Among point defects in crystals that contain oxygen, a crystal with a given maximum gap near the Fermi level

Which of 13 point defects in crystals that contain oxygen has a maximum gap near the Fermi level of 1.1 eV, within 0.1 eV? The maximum gap near the Fermi level is calculated with PBEsol in Quantum ESPRESSO for one candidate at a time. Earlier calculations provide the distance to the site's neighbours for every candidate, as collected in the following table.

| candidate | crystal structure | defect | mean distance to neighbours (Å) |
|---|---|---|---|
| HfO2 | P2_1/c | F-doped, cell of 24 atoms | 2.2837 |
| Al3NO3 | R-3m | C-doped, cell of 28 atoms | 1.9636 |
| YAlO3 | R32 | 16.7% N | 2.0957 |
| MgZnO2 | I-42d | 25% Li, +0.75% biaxial strain in the (001) plane | 1.9874 |
| CaSiSnO5 | C2/c | Ge-doped, cell of 32 atoms | 1.7616 |
| RbAuO | I4/mmm | 8.33% F | 2.5950 |
| ZrHfSi2O8 | I-4m2 | Ga-doped, cell of 36 atoms | 1.7972 |
| ZrO2 | P2_1/c | N-doped, cell of 24 atoms | 2.1328 |
| SiGeO4 | I4_1md | Sb-doped, cell of 36 atoms | 2.0354 |
| Si3GeO8 | P-4 | As-doped, cell of 24 atoms | 2.3253 |
| Si2GeO6 | C2 | 16.7% N | 1.7672 |
| In2CdO4 | spinel | P-doped, cell of 28 atoms | 2.5016 |
| Sr4As2O | I4/mmm | Ca-doped, cell of 35 atoms | 2.6982 |

Since earlier results for point defects in crystals that contain oxygen show a larger distance to the site's neighbours mostly going with a smaller maximum gap near the Fermi level, the candidates are chosen accordingly.

1. The first candidate is Si2GeO6 with 16.7% N, and its maximum gap near the Fermi level comes out as 3.1 eV.
2. That is too high, so a crystal with a larger distance to the site's neighbours comes next: F-doped HfO2, whose distance to the site's neighbours is 2.2837 Å. It gives 4.0 eV.
3. Contrary to the rule of thumb, F-doped HfO2 moved the result away from the target. The distance to the site's neighbours therefore does not decide everything, and the search continues. With the result above the target, Ca-doped Sr4As2O is chosen for its larger distance to the site's neighbours of 2.6982 Å. It gives 1.1 eV.

The crystal thus meets the target within the tolerance, and the search ended.